The target is a strain normal to the plane of −2.2 % for GaTlTeSe (P-6m2), with a tolerance of 0.2 %. The biaxial strain in the (0001) plane is varied, and each setting is calculated with PBE+D3(BJ) in GPAW. Only the values -3, -1.5, +1.5 and +3 % can be sampled in the calculations.

At +1.5 %, the first run gives −1.2 %.

The value so far is too high. We know that a crystal that is stretched in a plane usually gets thinner across it. The next run therefore used +3 %. It gave −2.3 %.

This meets the target of −2.2 % within the tolerance. The search ends.